The task is to find, among 11 crystals of space group Immm, one with a formation energy within 0.09 eV/atom of -1.65 eV/atom. Each candidate requires a separate SevenNet-l3i5 calculation in SevenNet. The mean atomic mass of each candidate, known beforehand, is given in the table.

```
candidate     mean atomic mass (u)
CoNi2Si6                     38.31
Hf2NbN3                      81.98
La2ScS3                      69.83
AlGaIn2Te3Se                 98.51
ZrTi2N3                      38.16
Ti2WN3                       53.60
ZrSi2SnO8                    32.84
Zr4TiO10                     38.18
Fe4Ni3                       57.07
Ni2Pd                        74.60
Hf3CN2                       95.92
```

Rule from earlier results, limited to crystals of space group Immm: a higher mean atomic mass mostly goes with a higher formation energy. This rule guides the choice.

1. Run 1: Ni2Pd, 0.03 eV/atom.
2. Since the value lies above the target, ZrTi2N3 is chosen for its lower mean atomic mass of 38.16 u. It yields -1.70 eV/atom.

This crystal is the one sought, and the search ends after two runs.